The aim is to find the pressure at which TaC (rock salt) has a bulk modulus of 372.2 GPa, to within 2.0 GPa. Runs are made with PBEsol in Quantum ESPRESSO 7.5. Only the following settings can be run: 0, 2, 4, 6 and 8 GPa.

A first calculation at 0 GPa gives 347.4 GPa. First run: extreme setting, value too low. Only the settings on one side remain, so 4 GPa comes next. Result: 364.1 GPa. The linear estimate from the last two runs is about 5.9 GPa. The nearest setting that can be used is 6 GPa. It gives 372.3 GPa. Since this lies within the tolerance, the setting is accepted and the search ends.

All runs from this search are collected below in the order they were carried out.

| pressure (GPa) | bulk modulus (GPa) |
|---|---|
| 0 | 347.4 |
| 4 | 364.1 |
| 6 | 372.3 |